A crystal with an ionisation energy of 5.26 eV, within a tolerance of 0.10 eV, is sought among 9 films that contain nitrogen. Calculations are performed one crystal at a time, with RPBE in SIESTA. The geometries were taken from an earlier relaxation with PBEsol.

Values of band gap from earlier calculations are given for all candidates in the following table.

```
candidate        crystal structure    film  band gap (eV)
BN(10-10)                 wurtzite  11.0 Å          3.861
In4AsP2N(11-20)                R3m  10.1 Å          0.598
MgGeN2(11-20)                 P3m1   4.8 Å          0.910
GaInN2(11-20)                 P3m1   6.7 Å          1.085
YSc2N3(110)                 I4/mmm   4.6 Å          0.375
YSc2InN4(100)                I-4m2  11.5 Å          1.064
ZnGeN2(010)                 P2_1/c   9.6 Å          1.689
YScN2(010)                    C2/m   5.0 Å          0.240
Al2GaN3(100)                Cmc2_1   4.7 Å          1.947
```

For films that contain nitrogen, earlier results indicate that the ionisation energy is mostly higher where the band gap is larger. The candidates are chosen on this basis.

In4AsP2N(11-20) was calculated first and yielded 4.87 eV.

As the last result is too low, MgGeN2(11-20), with a larger band gap (0.910 eV), was calculated next and gave 4.86 eV.

The result for MgGeN2(11-20) moved away from the target, contrary to the rule of thumb, so the band gap is evidently not the only factor. The search continues. To bring the value up, the next pick had a larger band gap. It was GaInN2(11-20), whose band gap was 1.085 eV, and the result was 5.20 eV.

With this result inside the tolerance, the search among the crystals was concluded after three runs.